Among 12 crystals that contain aluminium, one with a Young's modulus of 153.1 GPa, within 8.0 GPa, is sought. Candidates are calculated one at a time with PBEsol in VASP 6.6.1. Earlier calculations provide the volume per atom of every candidate, listed below.

| candidate | structure | volume per atom (Å³) |
|---|---|---|
| Al6Sb3AsP2 | Cm | 25.08 |
| NbAl2Ru3 | P-3m1 | 13.97 |
| TaNbAl6 | Cmmm | 15.62 |
| ZnAlPS | R3m | 19.83 |
| Al4SbAs3 | P3m1 | 24.44 |
| Al3AsN2 | P3m1 | 13.53 |
| Zn2AlAgTe4 | I-42m | 28.95 |
| AlInB2O6 | R-3 | 9.15 |
| Al4GaAs5 | I-4 | 22.88 |
| AlB2Sb2As | P3m1 | 19.67 |
| AlHgSbSe | R3m | 28.97 |
| Al2SeS | Pmn2_1 | 24.24 |

The choice is guided by earlier results for crystals that contain aluminium: where the volume per atom is larger, the Young's modulus is mostly lower.

The search starts with Al2SeS, whose Young's modulus comes out as 38.2 GPa. Too low, hence a smaller volume per atom. TaNbAl6, at 15.62 Å³, gives 261.1 GPa. A linear estimate from the last two results places the target near a volume per atom of 19.80 Å³. The closest remaining candidate is ZnAlPS, at 19.83 Å³, giving 103.7 GPa. The last two results, joined by a straight line, reach the target at a volume per atom of about 18.51 Å³. Of the remaining crystals, AlB2Sb2As with 19.67 Å³ is closest. It gives 151.7 GPa. This crystal meets the target 153.1 GPa within the tolerance and ends the search after four runs.